## Finding the share of Sn replaced by Ti that gives SnO2 (Pa-3) a target density

For SnO2 (Pa-3), I want the share of Sn replaced by Ti that puts the density at 6.0 g/cm³, within 0.1 g/cm³. The runs use PBE in VASP. I can give results for 0, 25, 50, 75 and 100 % only, since these are the settings at which runs are possible.

The run at 25 % comes first and gives 6.6 g/cm³. This is above the target, and one run does not show which way to move. A second run at 75 % gives 5.3 g/cm³. The last two runs, joined by a straight line, point to about 48 %. I take 50 % as the nearest setting and obtain 6.0 g/cm³. That is close enough to 6.0 g/cm³: 50 % gives 6.0 g/cm³. I needed three runs.

The table below lists all runs described above, in the order I made them.

| share replaced (%) | density (g/cm³) |
|---|---|
| 25 | 6.6 |
| 75 | 5.3 |
| 50 | 6.0 |